Which of these 15 films with (11-20) faces has a surface energy of 0.480 J/m², within 0.080 J/m²? To find out, I calculate the surface energy for one candidate at a time with PET-OMAD-S in UPET. From earlier calculations, the mean nearest-neighbour distance of each candidate is already known. Here they are:

```
candidate          crystal structure   film  mean nearest-neighbour distance (Å)
PdTe2(11-20)               CdI2 type  6.1 Å                                2.618
WMoN2(11-20)                    P3m1  7.3 Å                                1.966
LiTaO3(11-20)                    R3c  5.1 Å                                1.865
Sn2TeS(11-20)                   R-3m  8.5 Å                                2.727
SnPb4Te4Se(11-20)                R3m  4.5 Å                                2.940
TiMoN2(11-20)               P6_3/mmc  5.7 Å                                2.001
AlIn2Sb2As(11-20)               P3m1  6.6 Å                                2.647
SnGeSiC(11-20)                  P3m1  5.6 Å                                2.044
NaAgBrCl(11-20)                  R3m  8.1 Å                                2.639
ScTaC2(11-20)                   R-3m  9.5 Å                                2.122
AlGaAsN(11-20)                  P3m1  7.2 Å                                2.005
SiGe5C2(11-20)                  P3m1  3.6 Å                                2.042
Ga3AlAs4(11-20)                  R3m  8.0 Å                                2.438
GaAlP2(11-20)                    R3m  9.7 Å                                2.337
Ga3Sb2As(11-20)                 P3m1  4.3 Å                                2.510
```

The choice was guided by earlier results for films with (11-20) faces, where those with a larger mean nearest-neighbour distance mostly had a lower surface energy.

The first calculation, for Ga3AlAs4(11-20), gave 0.673 J/m². The result lies above the target. The next candidate was Ga3Sb2As(11-20), with a larger mean nearest-neighbour distance of 2.510 Å, and it gave 0.457 J/m². Since that is close enough to 0.480 J/m², this crystal is the one the search was meant to find, and the search ends after two runs.